# On the biaxial strain in its plane at which GeSb2S4 (single layer) attains a prescribed mean nearest-neighbour distance

The question is at which biaxial strain in its plane the mean nearest-neighbour distance of GeSb2S4 (single layer) reaches 2.640 Å, to within 0.001 Å. Calculations with UPET 0.3.1 at the PET-MAD-S 1.6 level are used to answer it. Calculations are, however, available only at -1, -0.5, 0, +0.5 and +1 %, so the answer must be drawn from these settings alone.

The calculation at +1 % returns 2.644 Å.

Because stretching a crystal usually moves its atoms apart, a value that is too high indicates which side of the range to explore. The next run, at 0 %, yields 2.637 Å.

On a linear estimate, the target should be met at approximately +0.43 %. The closest setting on offer is +0.5 %, and there the result is 2.640 Å.

With the target met to within the tolerance, nothing further is required.